Using GPAW with PBE, we looked for the biaxial strain in the (110) plane at which In2AsP (P-4m2) attains a volume per atom of 27.59 Å³, accepting results within 0.04 Å³. Runs are available at -1, 0, +1 and +2 % and at no other settings.

At 0 %, the starting point, the result is 27.83 Å³.

The value so far is too high. Since stretching a crystal usually gives it more volume, the next run moved to -1 %, which gave 27.58 Å³.

The result falls within the tolerance, so this setting is the one we keep.

For exactly 27.59 Å³, interpolating between the runs gives a setting of about -0.96 %.